The target for TlCuSe2 (I-42d) is a volume per atom of 25.343 Å³, within 0.030 Å³. The setting to find is the biaxial strain in the (110) plane, and PBE+D3(BJ) calculations in CP2K 2026.2 are used for it. The choice is limited to -2.25, -1.5, -0.75 and 0 %. Settings in between can't be run.

We start at -2.25 % and get 25.143 Å³.

We are too low at the moment. Since stretching a crystal usually gives it more volume, -0.75 % is the sensible next step. It comes out at 25.554 Å³.

Drawing a straight line through the last two results gives roughly -1.52 %. The nearest setting we can use is -1.5 %, and it gives 25.350 Å³.

This meets the target, and we stop.